Here the question is at what strain along [001] under uniaxial stress the transverse strain of WMoC (Pca2_1) comes to -0.248 % within 0.050 %, and it is answered by PBEsol calculations run in Quantum ESPRESSO 7.5. At -1.6, -0.8, +0.8 and +1.6 %, and at no other setting, runs could be performed.

The first run, at +1.6 %, gives -0.454 %. So far the result is too low, and a crystal that is stretched in one direction usually shrinks across it. The search therefore moves to +0.8 %, where the value is -0.230 %.

The result meets the target of -0.248 % within the tolerance, which ends the search. By interpolation, the setting that gives exactly -0.248 % is close to +0.864 %.